I search for the biaxial strain in the (100) plane that gives ZnCd2Se2S (Cm) a strain normal to the plane of 1.092 % (tolerance 0.200 %), calculating with SevenNet-0 in SevenNet. Runs are possible at -2, -1, +1 and +2 % only, so I have to work with those points.

At -2 % the first run gives 2.330 %. The value so far is too high. Since a crystal that is stretched in a plane usually gets thinner across it, I moved to -1 %, which gives 1.168 %. Close enough to 1.092 %. I stop the search after two runs.